**Locating the pressure that yields a desired Fermi velocity for CuPd (CsCl type)**

For CuPd (CsCl type), we vary the pressure until the Fermi velocity matches 3.49 ×10⁵ m/s to within 0.01 ×10⁵ m/s, calculated with LDA in SIESTA. Calculations are available only at 0, 4, 8, 12 and 16 GPa.

A first calculation at 0 GPa returns 3.29 ×10⁵ m/s.
The opening run at the edge of the range produced a value that is too low. With one side excluded, the search continues at 4 GPa, which yields 3.34 ×10⁵ m/s.
Linear estimation from the two latest runs gives about 16.0 GPa. The nearest available setting is 16 GPa, which returns 3.49 ×10⁵ m/s.
No further adjustment is required, as this result meets the tolerance.